Finding a target refractive index among crystals that contain titanium

The task is to find, among 11 crystals that contain titanium, one with a refractive index of 2.86, within 0.03. Candidates are calculated one by one with LDA in VASP. The table lists the minimum direct gap of each candidate. The values come from earlier calculations.

| candidate | minimum direct gap (eV) |
|---|---|
| BaTiO3 (P4mm) | 2.013 |
| TiPtGe (half-Heusler) | 1.810 |
| TiO2 (Pbcn) | 2.681 |
| Sr2TiSnO6 (I4/m) | 3.212 |
| BaTiO3 (R3m) | 2.300 |
| TiO2 (Fd-3m) | 3.304 |
| CaTi2PbO6 (I-42m) | 1.757 |
| MgTiO3 (R-3) | 3.613 |
| ZrTiPb2O6 (I4mm) | 2.460 |
| TiO2 (P4_2/mnm) | 1.808 |
| TiO2 (P4_2/nmc) | 2.380 |

For crystals that contain titanium, a larger minimum direct gap mostly goes with a lower refractive index. We use this to pick the next candidate. For TiPtGe, the first candidate, the calculation gives 4.38. The result is above the target. So the next pick is TiO2 (Fd-3m), with a larger minimum direct gap of 3.304 eV. It gives 1.80. The last two results define a straight line. It meets the target near a minimum direct gap of 2.690 eV. Closest left: TiO2 (Pbcn), at 2.681 eV, giving 2.75. From the last two results, a straight line gives a minimum direct gap of about 2.609 eV. The candidate ZrTiPb2O6, at 2.460 eV, is nearest. It gives 2.64. With ZrTiPb2O6 the result got worse, not better. So the minimum direct gap is not the whole story. The search continues. Since the result is too low, the next candidate has a smaller minimum direct gap. This is TiO2 (P4_2/nmc), with 2.380 eV. Its result: 2.87. The tolerance is met, so this is the crystal we wanted.